### Finding the share of Pd replaced by Pt at which PdSe (P4_2/m) has the desired formation energy

This search concerns PdSe (P4_2/m): which share of Pd replaced by Pt brings its formation energy to -0.2998 eV/atom, within 0.0020 eV/atom? Each run is a calculation with PBEsol in VASP 6.6.1. The runs are restricted to the settings 0, 37.5, 62.5, 87.5 and 100 %. Intermediate values cannot be computed.

Starting at 0 %, the result is -0.3269 eV/atom. The first value, obtained at the extreme setting, falls short of the target. Only one side is left open, and the next run, with 37.5 %, gives -0.3110 eV/atom.

A straight line through the last two runs reaches the target at about 64 %. The nearest setting available is 62.5 %, which gives -0.3005 eV/atom. This is within the tolerance, and the search ends here.